### Finding the pressure at which Zn3Pt3Sb2 (Pmm2) reaches a target lattice parameter a

Question: what pressure gives Zn3Pt3Sb2 (Pmm2) a lattice parameter a of 4.774 Å, within 0.007 Å? The runs below use PET-OMAD-S as implemented in UPET 0.3.1. I can run calculations only at the following settings: 0, 2, 4 and 8 GPa.

At 0 GPa, the result is 4.847 Å.

So far the result is too high. Because pressure usually shortens the lattice parameters, the next run used 4 GPa. It gives 4.774 Å. It matches the target of 4.774 Å within the tolerance. Search complete.